# Biaxial strain in the (001) plane and the isotopically pure lattice thermal conductivity at 300 K of CeO2 (fluorite)

The target was an isotopically pure lattice thermal conductivity at 300 K of 15.4 W/(m K), within 0.4 W/(m K), for CeO2 (fluorite), to be reached by choosing the biaxial strain in the (001) plane. The calculations were done with PBEsol in GPAW. Only -2.4, -1.6, -0.8 and 0 % were available as settings for the runs.

The starting point was -2.4 %, where the value came out as 22.5 W/(m K). Because the first run had already used an extreme setting and its value was too high, the search could only move in one direction. The next run used -0.8 %, which gave 17.7 W/(m K). A straight line through the last two runs reached the target at about -0.03 %. The nearest available setting was 0 %, which gave 15.5 W/(m K). Since this lay within the tolerance, the search was complete.

The table below lists all runs described above, in the order in which they were made.

| strain (%) | lattice thermal conductivity at 300 K, single isotopes (W/(m K)) |
|---|---|
| -2.4 | 22.5 |
| -0.8 | 17.7 |
| 0 | 15.5 |